## Searching crystals that contain sulfur for a target elastic constant C13

This record asks which of 13 crystals that contain sulfur has an elastic constant C13 of 15.3 GPa, to within 2.0 GPa. The elastic constant C13 is calculated for one candidate at a time with r2SCAN in the unnamed plane-wave code. For each candidate, the volume per atom is already known from earlier calculations and is given here.

| candidate | volume per atom (Å³) |
|---|---|
| NbVCS (R3m) | 12.77 |
| TaPbS2 (P6_3/mmc) | 21.97 |
| Na2S (P6_3/mmc) | 20.10 |
| Cu3AsS4 (I-42m) | 18.11 |
| Mg5ZnS6 (P4/mmm) | 17.38 |
| BaTaS3 (P6_3/mmc) | 23.67 |
| HfSF2 (P4/mmm) | 20.66 |
| Hg6Se5S (R3) | 28.95 |
| MgCdS2 (P-3m1) | 19.16 |
| InPS4 (I-4) | 24.95 |
| KCrS2 (R-3m) | 20.42 |
| CsCrS2 (R-3m) | 23.12 |
| Be3CdSeS3 (R3m) | 17.48 |

The choice was guided by earlier results for crystals that contain sulfur: where the volume per atom is larger, the elastic constant C13 is mostly lower.

First candidate: Be3CdSeS3, 40.6 GPa. With the result too high, the next choice is Na2S, which has a larger volume per atom (20.10 Å³). The calculation gives 15.4 GPa. This crystal meets the target within the tolerance, and the search finished after two runs.